At which biaxial strain in the (10-10) plane does the band gap of ScInN2 (R-3m) reach 1.59 eV, give or take 0.01 eV? Calculations with LDA in Quantum ESPRESSO can answer that. For the geometry, an earlier relaxation with PBEsol was used. Only 0, +1, +2 and +3 % are available as settings for the runs.

The first run, at +1 %, gives 1.68 eV. The value is above the target, and it is not yet clear which way the setting should change. At +2 % the result is 1.58 eV. That is within the tolerance, so the search ends here after two runs. Interpolated between the runs, the precise point for 1.59 eV lies near +1.90 %.